My goal was a density of 4.752 g/cm³ for Mg4CdO5 (Immm), within 0.010 g/cm³, by adjusting the pressure. I did the calculations in VASP at the PBEsol level. Any run I do has to be at one of 0, 2, 4 and 8 GPa, as no other settings are possible.

The first calculation was at 0 GPa. It came out at 4.717 g/cm³. The last result was too low, and since pressure raises the density, 2 GPa was the sensible next setting. That run gave 4.777 g/cm³. I ended without a setting that works. 0 GPa and 2 GPa are adjacent settings whose results bracket 4.752 g/cm³, yet both miss the tolerance. 2 GPa comes closest at 4.777 g/cm³, and interpolating linearly puts the target near 1.2 GPa.